Pressure as a means of setting the elastic constant C13 of Zr (hcp)

Using VASP 6.6.1 at the PBEsol level, we search for the pressure at which Zr (hcp) attains an elastic constant C13 of 82 GPa, to within 1 GPa. No settings other than 0, 1.5, 3 and 4.5 GPa were included in the calculations.

Starting at 0 GPa, we obtain 72 GPa. With the extreme setting yielding an insufficient value in the first run, the remaining candidates all lie on a single side. The subsequent calculation at 3 GPa returns 82 GPa. The target is reproduced within the tolerance, and the search terminates at this point.